### Finding the pressure that gives NbMo (Cmmm) a chosen density

Using VASP with PBE, we search for the pressure at which the density of NbMo (Cmmm) equals 9.95 g/cm³ to within 0.03 g/cm³. Only the following settings can be computed: 0, 4, 8 and 16 GPa.

At 0 GPa, the first calculation yields 9.34 g/cm³. We know that pressure raises the density. With the current value too low, this points to 8 GPa as the next setting, and the run there gives 9.67 g/cm³.

Fitting a straight line to the last two points, we expect the target at roughly 14.8 GPa. The closest available choice, 16 GPa, yields 9.97 g/cm³. This value is close enough to the target, so the search is finished.